Setting the pressure to obtain a target band gap for B3AsP2 (Pmm2)

We want to know the pressure for which the band gap of B3AsP2 (Pmm2) comes to 1.86 eV within 0.01 eV. Calculations with evGW@r2SCAN, carried out in VASP, will tell us. The structures entering these calculations come from an earlier relaxation with PBEsol. The set of possible settings is fixed: runs can be made at 0, 4, 8 and 16 GPa, but not at any other value.

Our first run is at 0 GPa, and it comes out at 1.99 eV.
Since the first run already sat at an end of the range and came out too high, the search can only move the other way. 8 GPa gives 1.93 eV.
The linear estimate based on the last two runs is about 17.3 GPa. Since 16 GPa is the nearest setting we have, we run there and find 1.86 eV.
Since the value now falls within the tolerance, no further runs are needed, and the search finishes after three runs.